**On the biaxial strain in the (10-10) plane required for a given density of states near the Fermi level of La (hcp)**

The question considered here is which biaxial strain in the (10-10) plane gives La (hcp) a density of states near the Fermi level of 1.847 states/eV per atom, to within 0.006 states/eV per atom. It is answered with revTPSS calculations carried out in VASP 6.6.1. Prior to these calculations, all structures were relaxed with r2SCAN. The set of settings at which calculations were possible is limited to -2.25, -1.5, -0.75 and 0 %.

A first run is made at -1.5 %, giving 1.802 states/eV per atom. The result falls short of the target, but one run alone does not show which way to move. A second run at -0.75 % gives 1.831 states/eV per atom.

A straight line through the preceding two runs meets the target at approximately -0.34 %. Since 0 % is the nearest setting available, the calculation is made there, giving 1.860 states/eV per atom. No setting satisfies the requirement. The target, 1.847 states/eV per atom, falls between the results obtained with the neighbouring settings -0.75 % and 0 %, and neither is within the tolerance. Setting 0 % comes nearest, with 1.860 states/eV per atom. Interpolating linearly between the two gives approximately -0.34 %.